The bulk modulus of 14 crystals of space group P-4m2 is calculated one candidate at a time, with WC in SIESTA 5.4.2, until one reaches 44.2 GPa within 3.0 GPa. Earlier calculations give the mean nearest-neighbour distance for each candidate, as follows.

| candidate | mean nearest-neighbour distance (Å) |
|---|---|
| MgHgS2 | 2.491 |
| GaInN2 | 2.029 |
| MgZnCd2O4 | 2.042 |
| TlCuS2 | 2.373 |
| GaInP2 | 2.435 |
| MgCdO2 | 2.051 |
| MgZnO2 | 1.981 |
| TlCuTe2 | 2.668 |
| Ga3CuP2Te2 | 2.456 |
| In2SbP | 2.659 |
| AlInP2 | 2.433 |
| SiGe3 | 2.437 |
| CuAgI2 | 2.637 |
| HgCdSe2 | 2.663 |

For crystals of space group P-4m2, earlier results link a larger mean nearest-neighbour distance to a lower bulk modulus in most cases. The choice follows this rule.

1. Starting with GaInN2 gives a bulk modulus of 149.2 GPa.
2. The value lies above the target, so TlCuTe2 is chosen for its larger mean nearest-neighbour distance, 2.668 Å. It yields 43.9 GPa.

The result is within the tolerance. This crystal is the one sought, found after two runs.